Matching a required density within crystals of space group P4/nmm

Among 11 crystals of space group P4/nmm, a crystal with a density of 14.2 g/cm³ (tolerance 0.3 g/cm³) is sought. Candidates are calculated one after the other with PET-OMat-S using UPET 0.3.1.

Each candidate is listed with its mean atomic mass, which is known beforehand.

```
candidate  mean atomic mass (u)
Hf2Sb                       160
NaSrP                        47
ZrCuSi2                      53
TaPd                        144
LiMgAs                       35
LaCoAsO                      72
Ti2NiCu                      54
LaFeAsO                      71
NaMnP                        36
NbNiGe2                      74
ZrCuSn2                      98
```

In earlier results for crystals of space group P4/nmm, the mean atomic mass and the density mostly rise together: a higher mean atomic mass is accompanied by a higher density. The choice of candidates follows this trend.

1. The first crystal calculated is Ti2NiCu, with a density of 6.5 g/cm³.
2. Too low a value calls for a higher mean atomic mass, and TaPd, with 144 u, is calculated next, yielding 14.3 g/cm³.

This crystal is accordingly taken as the one that was looked for, and no further crystals are examined.